Locating a wanted lattice parameter a among crystals with the fluorite structure that contain silicon

For 10 crystals with the fluorite structure that contain silicon I look for a lattice parameter a of 5.677 Å, allowing 0.030 Å. The lattice parameter a is calculated in UPET with PET-OMat-S, one candidate after another. The table below gives the known mean atomic mass of all candidates.

| candidate | mean atomic mass (u) |
|---|---|
| WSi2 | 80.0 |
| PdSi2 | 54.2 |
| ZrSi2 | 49.1 |
| FeSi2 | 37.3 |
| NiSi2 | 38.3 |
| CoSi2 | 38.4 |
| SiGe2 | 57.8 |
| CrSi2 | 36.1 |
| RuSi2 | 52.4 |
| IrSi2 | 82.8 |

Earlier results for crystals with the fluorite structure that contain silicon show that those with a higher mean atomic mass mostly have a larger lattice parameter a, and I use this to guide the choice.

For SiGe2, the first candidate, the result is 6.156 Å.

Since the result lies above the target, I choose a candidate with a lower mean atomic mass. It is CrSi2 (36.1 u), and the result is 5.631 Å.

On a straight line through the last two results the target lies at a mean atomic mass of about 38.0 u, so I go to NiSi2, which comes nearest among the rest at 38.3 u. It yields 5.429 Å.

Contrary to the rule of thumb, NiSi2 lands further from the target. The mean atomic mass evidently does not decide everything, and the search goes on. Since the result lies below the target, I choose a candidate with a higher mean atomic mass. It is RuSi2 (52.4 u), and the result is 5.678 Å.

This is the crystal I was looking for.